To find out which shear strain between [001] and [010] gives Zn2SeS (Cm) a band gap of 1.73 eV, within 0.01 eV, we carry out a series of LDA calculations in SIESTA. Calculations are available only at the following settings: 0, +1.8, +3.6 and +5.4 %.

Starting at +1.8 %, the result is 1.77 eV. The value is too high, and the direction to move is not yet known, so a second run follows at +5.4 %. It yields 1.69 eV. Following a straight line through the previous two results leads to about +3.6 %, so the next run is at +3.6 %. It gives 1.73 eV. At +3.6 % we obtain 1.73 eV, which meets the target. The search needed three runs.